# Screening crystals of space group P-6m2 for a target longitudinal speed of sound

To find which of 15 crystals of space group P-6m2 came to a longitudinal speed of sound of 4.326 km/s, within 0.040 km/s, candidates were calculated singly in LAMMPS with EAM.

For all candidates, the mean atomic mass was known beforehand:

| candidate | mean atomic mass (u) |
|---|---|
| Cu7Ag | 69 |
| Fe9Ni | 56 |
| Ni3Pd | 71 |
| NiAg3 | 96 |
| FeCo2Ni | 58 |
| Fe2CoNi | 57 |
| FeNi2 | 58 |
| TiCo2Ag | 68 |
| Al3Cu5 | 50 |
| Fe3Pd | 68 |
| CoCuAg2 | 85 |
| Ni2Pd | 75 |
| Co5Cu3 | 61 |
| AlCo2Ag | 63 |
| CoAg3 | 96 |

The choice of candidates followed earlier results for crystals of space group P-6m2, in which a higher mean atomic mass mostly came with a lower longitudinal speed of sound.

FeCo2Ni was calculated first. Its longitudinal speed of sound was 5.281 km/s. The value lay above the target, so NiAg3, with a higher mean atomic mass (96 u), followed. It gave 3.949 km/s. From the last two results, a straight line gave a mean atomic mass of about 85 u for the target. CoCuAg2, at 85 u, was the nearest remaining crystal and gave 4.344 km/s. The crystal therefore met the requirement, and the search stopped here.